The lattice parameter b of TaNb3N4 (C2/m) depends on the pressure. Runs with PBEsol in VASP are used to find where it comes to 3.0848 Å, within 0.0010 Å. Runs can only be done at 0, 2.5, 5 and 10 GPa. Nothing in between is available.

A first run at 5 GPa gives a value of 3.0713 Å. The value so far is too low. Since pressure usually shortens the lattice parameters, the next run moves to 2.5 GPa, which gives 3.0783 Å. From a linear estimate through the last two points, the target lies near 0.2 GPa. The closest available setting, 0 GPa, yields 3.0854 Å. This lies within the tolerance, and the search ends.